The task is to find the biaxial strain in the (100) plane at which AlCuTe2 (I-42d) has a strain normal to the plane of 1.9 %, to within 0.3 %. Calculations with r2SCAN+D3(BJ)-ATM, performed in the unnamed code, provide the answer. Runs are available at -3, -1.5, +1.5 and +3 % and at no other settings.

The first run, at +3 %, gives -3.5 %.

Because the current value is too low and a crystal that is stretched in a plane usually gets thinner across it, the setting is moved accordingly. The run at -1.5 % gives 1.7 %. This agrees with the target of 1.9 % within the tolerance, which concludes the search after two runs.